Finding the share of Si replaced by Ge at which HfCo2Si2 (I4/mmm) reaches a chosen lattice parameter a

Using the unnamed code with r2SCAN, several runs were made to find the share of Si replaced by Ge at which HfCo2Si2 (I4/mmm) has a lattice parameter a of 5.275 Å, allowing a difference of 0.005 Å. No settings other than 0, 25, 50, 75 and 100 % can be used in the calculations.

A first run is made at 75 %, and it gives 5.315 Å.

The result lies above the target, but with only one run it is not clear which way to move. A second run at 50 % gives 5.286 Å.

The direction was right, but the step was not large enough, so 25 % is tried next and gives 5.260 Å.

No setting gives a result within the tolerance. The settings 25 % and 50 % are next to each other, and the target of 5.275 Å falls between their results. Of the two, 50 % comes closest with 5.286 Å, and a linear interpolation places the target at roughly 39 %.